Question: which of 12 crystals that contain germanium has a minimum direct gap of 3.8 eV, within 0.2 eV? The minimum direct gap is calculated with r2SCAN+D3(BJ) in the unnamed plane-wave code, one candidate at a time. Each candidate's volume per atom, taken from earlier calculations:

```
candidate  structure  volume per atom (Å³)
Ge2As2O       Cmc2_1                 20.86
GeAsSe          Pnna                 25.68
Zn2SiGeP4        I-4                 19.11
GeSeS           P2/m                 21.36
MgSi2GeO7         C2                 10.17
Si3GeO8         C2/m                  8.09
Sc2GeTe        I-42d                 31.53
TiGeO4        P6_3mc                 22.46
Ba2GeO4       I4/mmm                 14.68
GeO2          P6_222                 16.23
InAgGeSe4        I-4                 25.98
Cd2SiGeN4        I-4                 12.26
```

Earlier results for crystals that contain germanium show that a larger volume per atom mostly goes with a smaller minimum direct gap, which guides the choice.

The first candidate, Zn2SiGeP4, gives 1.6 eV. To go up, the next choice is MgSi2GeO7, whose volume per atom of 10.17 Å³ is smaller. It gives 5.2 eV. A straight line through the last two results puts the target at a volume per atom of about 13.65 Å³. Of those left, Ba2GeO4 comes nearest (14.68 Å³) and gives 3.7 eV. This is the crystal that was wanted, and the search ends.